A search for a set band gap across crystals that contain gallium

Goal: pick, from 12 crystals that contain gallium, a crystal with a band gap of 0.880 eV within 0.100 eV. The band gap comes from rSCAN runs in GPAW 26.7.0, one candidate at a time. A prior PBE relaxation fixes the structures used here.

The table below lists the known mean atomic mass of each candidate.

```
candidate,mean atomic mass (u)
V3Ga (Pm-3n),56
AlGaSbP (I2_12_12_1),62
YScGaN3 (P3m1),41
AlGa3Sb4 (P3m1),90
GaInCu2S4 (I-4),55
Al3Ga3Bi2Sb3As (Cm),96
AlGa6InN8 (P-42m),42
AlGaO3 (R-3),29
AgGaS2 (I-42d),60
Ga4As3P (Amm2),67
Al2GaInO6 (R3),33
GaAuAsCl (I2_12_12_1),94
```

Within crystals that contain gallium, a higher mean atomic mass mostly means a smaller band gap, as earlier results show. This trend steers the selection.

We start with Al3Ga3Bi2Sb3As, which gives 0.289 eV. The result falls short of the target. We move to a lower mean atomic mass and take AlGa3Sb4 (90 u), which yields 0.275 eV. AlGa3Sb4 breaks the rule of thumb and moves the value away from the target. Other factors besides mean atomic mass clearly matter, so the search proceeds. To raise the value, we pick a crystal with a lower mean atomic mass, Ga4As3P at 67 u. It gives 0.919 eV. The result lies within the tolerance, so this is the crystal we look for, found after three runs.